## Tuning the band gap of BiTeCl (P6_3mc) by biaxial strain in the (0001) plane

I wanted to know at which biaxial strain in the (0001) plane the band gap of BiTeCl (P6_3mc) reaches 1.38 eV, within 0.01 eV. I answered this with calculations using r2SCAN+D3(BJ) in GPAW. My runs can be set up at -0.8, 0, +0.8 and +1.6 % and nowhere else.

A first calculation at +0.8 % gives 1.42 eV. Since the result is too high and one run cannot show the direction, I ran a second calculation at 0 %. The result is 1.49 eV. Taking the last two runs and joining them by a straight line gives about +1.26 % for the target. Running +1.6 %, the closest available, gives 1.35 eV. Neither +0.8 % nor +1.6 % gives a result within the tolerance, although 1.38 eV lies between the two, and no setting lies between them. I report +1.6 % as the closest, at 1.35 eV. A straight line through both results meets 1.38 eV at about +1.26 %.